# Finding the biaxial strain in the (001) plane that gives NbVO5 (Cm) a chosen effective electron mass

Our goal: tune the biaxial strain in the (001) plane until the effective electron mass of NbVO5 (Cm) comes to 1.379 mₑ, to within 0.020 mₑ. Each run is a PBEsol calculation done in VASP. The list of possible settings is short: -1.6, -0.8, 0, +0.8 and +1.6 %. Nothing outside that list can be run.

A first run at 0 % gives 1.218 mₑ.

The result is too low, and we need a second point to know which way to move. At +0.8 % we get 1.139 mₑ.

From the last two runs, a linear estimate says about -1.63 %. We go to -1.6 %, as close as we can get, and the result is 1.377 mₑ.

That falls within the tolerance, so we are done.